**Screening of crystals of space group Amm2 for a target value of minimum direct gap**

This search concerns 12 crystals of space group Amm2, of which one with a minimum direct gap within 0.100 eV of 1.979 eV is to be found. Each candidate is evaluated separately in VASP with PBEsol.

Values of formation energy from earlier calculations are given for all candidates in the following table.

\begin{tabular}{lr}
\hline
candidate & formation energy (eV/atom) \\
\hline
B4SbP3 & -0.111 \\
BaSr3HF7 & -3.502 \\
CsBC7 & -0.131 \\
AlGaB2N4 & -0.893 \\
Ba2ZrGeO6 & -2.863 \\
Zn7HgTe2Se6 & -0.527 \\
KYSn2O6 & -2.166 \\
ZnCdSi4O10 & -2.289 \\
Tl2BrCl & -0.921 \\
MgZnCd2Te4 & -0.482 \\
Sc2AlIn3N6 & -0.732 \\
TaSbO5 & -2.106 \\
\hline
\end{tabular}

Among crystals of space group Amm2, a higher formation energy has mostly been found together with a smaller minimum direct gap in earlier results, and the search is guided accordingly.

MgZnCd2Te4 was calculated first and yielded 0.957 eV.

As the last result is too low, Tl2BrCl, with a lower formation energy (-0.921 eV/atom), was calculated next and gave 1.918 eV.

The result lies within the tolerance, and the crystal is taken as the one that was looked for.